### Share of Zn replaced by Mg as a control on the band gap of ZnS (zinc blende)

Calculations with PBE in ABINIT 10.8.3 are used to determine the share of Zn replaced by Mg at which ZnS (zinc blende) has a band gap of 3.32 eV, to within 0.07 eV. It should be kept in mind that the calculations were restricted to 0, 25, 50, 75 and 100 %.

The first run, at 25 %, gives 2.26 eV.

Being below the target, this result calls for a second run to fix the direction. At 50 %, the value is 2.54 eV.

That moved toward the target without reaching it. Continuing in the same direction to 75 % gives 2.87 eV.

The change was in the right direction but too small, so we go on to 100 % and obtain 3.36 eV.

With the result now inside the tolerance, the search ends. It required four runs in all.

For reference, all of these runs are collected in the following table in the order they were made.

```
share replaced (%)  band gap (eV)
25                           2.26
50                           2.54
75                           2.87
100                          3.36
```